**Finding a crystal with a given substitution energy among point defects in crystals that contain boron**

The task was to identify, among 11 point defects in crystals that contain boron, a crystal with a substitution energy of 0.83 eV ± 0.10 eV. I calculated candidates one by one using PBE in the unnamed plane-wave code. For each candidate, the distance to the site's neighbours from earlier calculations is as follows.

```
candidate	crystal structure	defect	mean distance to neighbours (Å)
Mo3B	Cmcm	N-doped, cell of 24 atoms	2.32
Sc3InB	Pm-3m	N-doped, cell of 35 atoms	2.27
Ta3Ru5B2	P4/mbm	Hf-doped, cell of 40 atoms	2.67
VFeB2	Amm2	Al-doped, cell of 28 atoms	2.27
ReB2	P6_3/mmc	Se-doped, cell of 24 atoms	2.10
FeNiB2	Pmn2_1	S-doped, cell of 32 atoms	2.17
Al3BN4	Cmc2_1	Si-doped, cell of 64 atoms	1.78
FeCo3B2	Fmm2	Cu-doped, cell of 36 atoms	2.49
AlBSb2	R3m	Ge-doped, cell of 28 atoms	2.78
AlB2P3	Cmc2_1	Ge-doped, cell of 72 atoms	2.38
SrSnB2O6	R-3	Bi-doped, cell of 40 atoms	2.26
```

Among point defects in crystals that contain boron, earlier results indicate that a larger distance to the site's neighbours usually comes with a lower substitution energy. This tells me which candidate to try. My first calculation was for N-doped Sc3InB. It gave -3.74 eV. The result is below the target. Next came Si-doped Al3BN4, with a smaller distance to the site's neighbours of 1.78 Å, which gave 0.89 eV. That matches the target of 0.83 eV within the tolerance, so this is the crystal I was after.